Notes on biaxial strain in the (0001) plane and the target mean nearest-neighbour distance of NbVC2 (P-6m2)

Question: at which biaxial strain in the (0001) plane does the mean nearest-neighbour distance of NbVC2 (P-6m2) reach 2.1356 Å, within 0.0010 Å? Calculations with revPBE in GPAW are used to find out. The available settings are -3, -2, -1 and 0 %, and no others can be run.

At −1 % the result is 2.1399 Å.

Current value too high. As stretching a crystal usually moves its atoms apart, −2 % is the setting to try now. It gives 2.1326 Å. Search ends without a match. −2 % and −1 % are adjacent settings, and 2.1356 Å falls between their results. Neither is within the tolerance. The nearer one is −2 %, with 2.1326 Å. Linear interpolation puts the target at about −1.6 %.